The question is at which biaxial strain in the (001) plane the band gap of MgZnAl4O8 (Cm) reaches 4.090 eV, within 0.007 eV. Calculations with r2SCAN in GPAW answer it. No runs can be made at settings other than -1.5, -0.75, 0, +0.75 and +1.5 %.

A first run at -0.75 % gives 4.145 eV. This is above the target. A second point is needed to see the trend. It is taken at 0 % and gives 4.109 eV. The last step went the right way but not far enough. The next run is at +1.5 %, further on. It gives 4.033 eV. The target is enclosed by the runs at 0 % and +1.5 %. The next run is placed at +0.75 %. The result is 4.072 eV. Between 0 % and +0.75 % there is no further setting. Their results enclose the target of 4.090 eV. Each result is outside the tolerance. The nearest is +0.75 %. It gives 4.072 eV. The target would be reached at about +0.39 % on a straight line.